# Search among crystals of space group P3m1 for a given minimum direct gap

The search covers 11 crystals of space group P3m1 and looks for a minimum direct gap of 0.59 eV within 0.10 eV. Each candidate is calculated in turn with HSE06 in VASP 6.6.1. Before these calculations, each structure was relaxed with PBE.

The following table gives the mean atomic mass of every candidate, known in advance.

<table>
<tr><th>candidate</th><th>mean atomic mass (u)</th></tr>
<tr><td>GeSn2Te2Se</td><td>107.4</td></tr>
<tr><td>Ba2SrTi3O9</td><td>43.3</td></tr>
<tr><td>Mg2ZnCdO4</td><td>36.3</td></tr>
<tr><td>Cd2HgTe2S</td><td>118.8</td></tr>
<tr><td>Si6GeSn</td><td>45.0</td></tr>
<tr><td>HfSi5C6</td><td>32.6</td></tr>
<tr><td>Cd2SeS</td><td>84.0</td></tr>
<tr><td>Ba2SO</td><td>80.7</td></tr>
<tr><td>MgCd2O3</td><td>49.5</td></tr>
<tr><td>Si3Ge13</td><td>64.3</td></tr>
<tr><td>GaIn2Sb2As</td><td>103.0</td></tr>
</table>

For crystals of space group P3m1, the minimum direct gap is mostly smaller where the mean atomic mass is higher, according to earlier results. The next candidate is chosen on this basis.

Starting with Cd2SeS, the result is 1.67 eV. Next, with a higher mean atomic mass: GeSn2Te2Se (107.4 u), giving 0.60 eV. This crystal is the match, found after two runs.